Search among 8 crystals that contain nitrogen for a Fermi velocity of 5.5 ×10⁵ m/s, within 0.3 ×10⁵ m/s. Each Fermi velocity is calculated separately, with PW91 in Elk. Structures: relaxed first with PBEsol, a separate method.

Candidates and their known mean atomic mass:

| candidate | structure | mean atomic mass (u) |
|---|---|---|
| NbVN2 | P4/mmm | 43 |
| NbMoN2 | P4/mmm | 54 |
| Cu2NF | P-4m2 | 40 |
| HfN | rock salt | 96 |
| ScBN2 | P4/mmm | 21 |
| ZrMoN2 | P-6m2 | 54 |
| WMoN2 | P-3m1 | 77 |
| ZrN | rock salt | 53 |

Earlier results for crystals that contain nitrogen show a trend. Those with a higher mean atomic mass mostly have a higher Fermi velocity. This guides the choice. First candidate: ScBN2, giving 4.7 ×10⁵ m/s. The last result is too low. So a crystal with a higher mean atomic mass is next: Cu2NF, with 40 u. It gives 3.5 ×10⁵ m/s. With Cu2NF the result got worse, not better. So the mean atomic mass is not the whole story. The search continues. Since the result is too low, the next candidate has a higher mean atomic mass. This is NbMoN2, with 54 u. Its result: 5.3 ×10⁵ m/s. That is close enough to 5.5 ×10⁵ m/s. This crystal is the answer.